One candidate at a time, r2SCAN runs in VASP 6.6.1 look for a crystal among 15 crystals of space group P-4m2 with a minimum direct gap of 4.065 eV, within 0.100 eV. Before these calculations, the crystal structures had been relaxed with PBEsol.

The mean atomic mass of each candidate is already known:

\begin{tabular}{lr}
\hline
candidate & mean atomic mass (u) \\
\hline
MgCdTe2 & 98 \\
LaNbO4 & 49 \\
Li12WMoN8 & 22 \\
AlB3N4 & 14 \\
ScZnInC2 & 50 \\
GaInN2 & 53 \\
Cd4TeSeS2 & 90 \\
Zr3TiO8 & 37 \\
ScTaO4 & 48 \\
Li12MoTeN8 & 19 \\
GaBP2 & 36 \\
GaIn3N4 & 59 \\
TiSiC2 & 25 \\
Cd2TeSe & 108 \\
HfTiS4 & 59 \\
\hline
\end{tabular}

Since a higher mean atomic mass has mostly meant a smaller minimum direct gap for crystals of space group P-4m2 in earlier results, the next candidate is picked by its mean atomic mass. MgCdTe2 comes first. Its minimum direct gap is 2.069 eV. To go up, the next choice is GaInN2, whose mean atomic mass of 53 u is lower. It gives 0.669 eV. Against the rule of thumb, GaInN2 lands further from the target. The mean atomic mass alone does not decide the result, and the search continues. To go up, the next choice is AlB3N4, whose mean atomic mass of 14 u is lower. It gives 4.016 eV. The result meets the target of 4.065 eV, which ends the search with this crystal.